We wanted to find the share of Te replaced by S at which ZnHg2Te3 (Imm2) had a bulk modulus of 36.14 GPa, give or take 1.00 GPa. For that we ran PBE in the unnamed plane-wave code. Only the settings 0, 33.3, 66.7 and 100 % are admissible for the calculations.

The first run, at 33.3 %, gave 41.19 GPa. The value was above the target, but a single point did not show the direction, so we tried 66.7 % next and got 47.63 GPa. The linear estimate from the last two runs put the target at about 7 %, so we went to 0 %, the nearest available setting. That gave 36.73 GPa. This was close enough to 36.14 GPa, so no further runs were needed.